Control of density in Zr3S4 (Cmmm) by biaxial strain in the (100) plane

At what biaxial strain in the (100) plane does the density of Zr3S4 (Cmmm) reach 4.70 g/cm³, within 0.02 g/cm³? Calculations with PET-OMat-S in UPET are used to answer this. Calculations are available only at -3, -1.5, 0, +1.5 and +3 %.

At 0 %, the first run yields 4.86 g/cm³. Given that stretching a crystal usually lowers its density and that the present value is too high, the next run uses +3 %. Its result is 4.69 g/cm³. This run is within the tolerance, and the search concludes after two runs.